This page records a search for the biaxial strain in the (100) plane that brings the density of CuSn3O4 (P4mm) to 5.93 g/cm³ (tolerance 0.02 g/cm³), using rev-vdW-DF2 in VASP 6.6.1. I have 0, +1.5, +3 and +4.5 % to choose from when setting up runs, and nothing in between.

First run: 0 %, result 6.00 g/cm³. The result so far is too high. Since stretching a crystal usually lowers its density, I moved to +3 %, which gives 5.77 g/cm³. The linear estimate from the last two points is about +0.9 %. I ran the closest available setting, +1.5 %, and got 5.88 g/cm³. I stopped here without a setting that works. The neighbours 0 % and +1.5 % give results on either side of 5.93 g/cm³, and neither falls within the tolerance. +1.5 % comes closest with 5.88 g/cm³. Interpolating linearly between them gives about +0.9 %.